Finding the shear strain between [11-20] and [1-100] that gives ZnCd3Se4 (P3m1) a chosen band gap

In this part I wanted to find out at which shear strain between [11-20] and [1-100] the band gap of ZnCd3Se4 (P3m1) reaches 1.251 eV, within 0.006 eV. To answer this I ran calculations with GLLB-SC in GPAW. All structures were taken from an earlier relaxation with PBE. Runs were possible only at 0, +1.5, +3 and +4.5 %, so I had to choose from these values.

I began with a run at 0 %, which gave 1.364 eV. The starting setting was already at the limit of the range, and the value was too high, so only one direction was left to search. The run with +1.5 % gave 1.327 eV. A straight line through the last two runs reaches the target at about +4.6 %. The nearest setting I could use was +4.5 %, and it gave 1.252 eV. Since this lies within the tolerance, I took it as the final result and stopped.